The strain along [0001] under uniaxial stress at which Ti5Ge3 (P6_3/mcm) reaches a target density

For Ti5Ge3 (P6_3/mcm), we search for the strain along [0001] under uniaxial stress that gives a density of 6.20 g/cm³, within 0.01 g/cm³, using PBEsol as implemented in Quantum ESPRESSO. We compute this quantity only at -3, -1.5, 0, +1.5 and +3 %.

A first calculation at 0 % gives 6.06 g/cm³. Because stretching a crystal usually lowers its density and the present value is too low, we choose -3 % as the next setting. It gives 6.20 g/cm³. The result meets the tolerance, and no further runs are needed.